# Searching crystals that contain potassium for a given minimum direct gap

Out of 10 crystals that contain potassium, which one has a minimum direct gap of 4.593 eV, to within 0.100 eV? I calculated the candidates one by one with PBEsol+D3(BJ) in GPAW. For the structures themselves, a relaxation with PBE was done first, and these calculations start from it.

The mean atomic mass is already known for every candidate, as listed below.

| candidate | structure | mean atomic mass (u) |
|---|---|---|
| KGaF4 | I4/mcm | 30.8 |
| K2CuBiI6 | Fm-3m | 111.2 |
| KNaTe | Pnma | 63.2 |
| KInF4 | I4/mcm | 38.3 |
| K2S3 | Cmc2_1 | 34.9 |
| KBe2BO3F2 | R32 | 17.1 |
| K2CuBiCl6 | Fm-3m | 56.3 |
| CsKAu2 | P4/mmm | 141.5 |
| KTlF4 | I4/mcm | 53.2 |
| KAuF4 | I4/mcm | 52.0 |

For crystals that contain potassium, earlier results show that those with a higher mean atomic mass mostly have a smaller minimum direct gap. That helps decide which candidate to try next.

1. The first candidate, KTlF4, gives 2.428 eV.
2. This is too low. Going to a lower mean atomic mass leads to KBe2BO3F2, at 17.1 u, which gives 5.963 eV.
3. From a straight line through the two most recent results, the target should sit at a mean atomic mass of about 31.1 u. The best match left is KGaF4 at 30.8 u, giving 4.654 eV.

That is within tolerance, so this crystal is the answer to the search.